To find the strain along [100] under uniaxial stress giving SbO2 (C2/c) a transverse strain of 0.3 % (tolerance 0.1 %), a series of PET-OMAD-S+D3(BJ) calculations was run in UPET 0.3.1. Settings other than -3, -1.5, +1.5 and +3 % cannot be run.

The first run, at +3 %, gives -0.6 %. The current result is too low. Since a crystal that is stretched in one direction usually shrinks across it, the next run uses +1.5 %, on the side this indicates. It gives -0.3 %. A straight line through the last two points meets the target at about -1.5 %, so the next run is at -1.5 %, the nearest available setting. It gives 0.3 %. The result is within the tolerance, so no further runs are needed. Total: three runs.